At which shear strain between [110] and [001] does the mean nearest-neighbour distance of NbRu (P4/mmm) come to 2.708 Å, within 0.002 Å? Calculations with r2SCAN in VASP answer the question. The data set contains runs at 0, +1.2, +2.4 and +3.6 % only.

Starting at 0 %, the calculation gives 2.755 Å.

A value that is too high at the outermost setting leaves only one direction open. The search therefore tries +1.2 % next and obtains 2.739 Å.

The last two runs, joined by a straight line, point to about +3.5 %. The closest available setting, +3.6 %, gives 2.707 Å.

The result is close enough to the target, and no further run is needed.

The following table records all runs from this section in the order they ran.

| strain (%) | mean nearest-neighbour distance (Å) |
|---|---|
| 0 | 2.755 |
| 1.2 | 2.739 |
| 3.6 | 2.707 |